## Finding the pressure that gives ZnSe2C2 (Pc) the wanted lattice parameter b

For ZnSe2C2 (Pc), which pressure gives a lattice parameter b of 4.42 Å within 0.01 Å? Calculations with PBEsol in VASP answer this. Results can be obtained only for 0, 2, 4, 6 and 8 GPa.

At 8 GPa, the first calculation gives 4.34 Å. It is known that pressure usually shortens the lattice parameters. The value is too low, so 6 GPa is the next setting. It gives 4.36 Å.

A linear estimate puts the target near 0.0 GPa. The run at 0 GPa, the nearest available, gives 4.41 Å. The result is close enough to 4.42 Å. The search ends here, after three runs.